Among 17 crystals of space group Pmn2_1, we look for one whose Young's modulus is 81.2 GPa, to within 10.0 GPa. Each candidate is calculated in turn with PET-MAD-S 1.6, using UPET. The following table gives, for each candidate, the mean nearest-neighbour distance obtained in earlier calculations.

```
candidate,mean nearest-neighbour distance (Å)
IrBiS,2.4969
Ag2PdSn,2.8464
VWCN,2.1322
LiBiPCl,2.5465
CuAg2Sn,2.8254
Zr2AlP,2.5943
HfIrSi2,2.5488
ZrPtSi2,2.5699
GaAlAs2,2.4552
GaAlP2,2.3647
TaIrSi2,2.5328
SiCN2,1.5435
Li2AlCuN2,1.9446
OsSbP,2.4473
Al2SbAs,2.5173
MgZnO2,1.9662
PtIrSi2,2.4014
```

In earlier results for crystals of space group Pmn2_1, the crystals whose mean nearest-neighbour distance is larger mostly have a Young's modulus that is lower. This trend guides the choice. The search starts with VWCN. Its Young's modulus is 554.7 GPa. Since the value is too high, the next candidate is Ag2PdSn, with a larger mean nearest-neighbour distance of 2.8464 Å. Its result is 76.5 GPa. The result meets the target of 81.2 GPa within the tolerance, and this crystal is the one sought.